# Search of films with (001) faces that contain oxygen for a wanted surface energy

Here the task is to pick, out of 9 films with (001) faces that contain oxygen, one whose surface energy is 0.8 J/m², within 0.1 J/m². Each candidate is run separately with LDA in CP2K. Here is the mean nearest-neighbour distance for each candidate, taken from earlier calculations:

\begin{tabular}{lrrr}
\hline
candidate & crystal structure & film & mean nearest-neighbour distance (Å) \\
\hline
AlGaO3(001) & C2/m & 11.1 Å & 1.773 \\
Ga2O3(001) & C2/m & 11.4 Å & 1.841 \\
TiO2(001) & I4\_1/amd & 12.1 Å & 1.911 \\
CdO(001) & rock salt & 21.2 Å & 2.331 \\
SiGeO4(001) & P2\_1/c & 4.7 Å & 1.633 \\
ZrTiO4(001) & P2/c & 7.7 Å & 1.917 \\
Al2O3(001) & C2/m & 10.9 Å & 1.747 \\
Al2Ge2O7(001) & C2/c & 4.6 Å & 1.679 \\
CaMoO4(001) & I4\_1/a & 8.5 Å & 1.871 \\
\hline
\end{tabular}

To pick the next candidate, it helps that earlier results for films with (001) faces that contain oxygen show the surface energy mostly falling as the mean nearest-neighbour distance rises: a larger mean nearest-neighbour distance tends to mean a lower surface energy.

I began with SiGeO4(001) and got a surface energy of 1.4 J/m². That is too high, so a crystal with a larger mean nearest-neighbour distance comes next: ZrTiO4(001), whose mean nearest-neighbour distance is 1.917 Å. It gives 1.3 J/m². To bring the value down, CdO(001) is next, as its mean nearest-neighbour distance is larger (2.331 Å). The result is 0.9 J/m². Close enough: this is the crystal that was wanted.